At which biaxial strain in the (001) plane does Al8CoNi7 (Pmmm) reach a volume per atom of 11.915 Å³, within 0.008 Å³? This is answered with MACE-MPA-0 calculations in MACE 0.3.16. Only the settings -1, -0.5, 0, +0.5 and +1 % are available for calculation.

The first run, at +1 %, gives 12.044 Å³. The search has so far given a value that is too high. We used the fact that stretching a crystal usually gives it more volume to choose the next setting. That setting is +0.5 %. The result is 11.999 Å³. A linear estimate gives about -0.43 %. The nearest setting that can be used is -0.5 %. It gives 11.919 Å³. This is within the tolerance. The search is complete.